The aim is the strain along [001] under uniaxial stress at which the uniaxial stress of TaReW2Se8 (Pmm2) comes to -1.26 GPa, within 0.20 GPa. The runs use PBE+D3(BJ) in VASP. No setting other than -1.6, -0.8, +0.8 and +1.6 % can be run.

At +0.8 %, the first run yields 1.22 GPa. The current value is too high, and more stretching needs more tensile stress. This points to -1.6 % as the next setting. It gives -2.52 GPa. By a linear estimate the target lies at about -0.79 %. The run at -0.8 %, the nearest setting, gives -1.20 GPa. The result lies close enough to -1.26 GPa, within the tolerance, and the search is complete.